Using MACE 0.3.16 with MACE-MPA-0, I went through 14 crystals that contain hafnium one at a time to find one with a longitudinal speed of sound of 5.53 km/s, within 0.10 km/s.

Each candidate's mean atomic mass is already available. The list:

```
candidate,structure,mean atomic mass (u)
SrHfSe3,cubic perovskite,101
Sc3ZrHf2FeTe2,Amm2,99
HfGe2SnO6,P4/m,54
Zr2HfS6,P-3m1,61
HfCr3N4,Cmmm,49
HfTi2N3,P2/m,53
Hf3Al2MoN2,P3m1,89
ZrHf3O8,C222,63
MgHfO3,Cmce,50
HfO2,Pbca,70
ZrHf3Si4,Pc,92
Sr2HfGeO6,Fm-3m,52
HfSi3Ge2C2,Cm,54
HfTi5N6,P-6m2,42
```

Earlier results for crystals that contain hafnium show that those with a higher mean atomic mass mostly have a lower longitudinal speed of sound. That guides which candidate to try.

Sr2HfGeO6 goes first and comes out at 6.59 km/s. That's too high, so next is a crystal with a higher mean atomic mass: HfO2, at 70 u. It gives 5.57 km/s. So this crystal is the one, and no further candidates need checking.